## Search for the biaxial strain in its plane that sets the effective hole mass of GeSe (single layer)

At what biaxial strain in its plane does the effective hole mass of GeSe (single layer) reach 0.141 mₑ, within 0.007 mₑ? Calculations with PBEsol in VASP 6.6.1 are used to answer this. The available settings are limited to 0, +0.8, +1.6 and +3.2 %.

A first calculation at 0 % gives 0.119 mₑ.

The value from the first run, at the end of the range, is too low. The search therefore continues on the one remaining side with +1.6 %, which yields 0.171 mₑ.

A linear estimate from the last two runs places the target near +0.68 %. The closest setting that can be run is +0.8 %, and it gives 0.145 mₑ.

The target value 0.141 mₑ is reached within the tolerance, which ends the search.